## Finding the pressure that gives YB6 (Pm-3m) a set lattice parameter a

PBEsol calculations in the unnamed plane-wave code are used to find the pressure at which YB6 (Pm-3m) has a lattice parameter a of 4.039 Å, to within 0.003 Å. Calculations can be done at 0, 2.5, 5, 7.5 and 10 GPa only.

At 0 GPa the calculation gives 4.076 Å. The last result is too high, and pressure usually shortens the lattice parameters. The next run therefore uses 2.5 GPa and gives 4.057 Å.

On a straight line through the last two runs, the target falls at about 4.9 GPa. The run at 5 GPa, closest to that, gives 4.039 Å. That is near enough to 4.039 Å, so the search ends after three runs.